For BaEuHfTiO6 (F-43m), we search for the biaxial strain in the (001) plane that brings the mean nearest-neighbour distance to 2.130 Å, allowing a deviation of 0.002 Å. All runs use PBE in VASP. Only the following settings are available for runs: -3, -2, -1 and 0 %.

The run at -2 % comes first and gives 2.144 Å.

Here stretching a crystal usually moves its atoms apart. With the value so far too high, that places the next run at -3 %, and the result there is 2.129 Å.

The value falls within the tolerance, so no further runs are needed. In all, the search took two runs.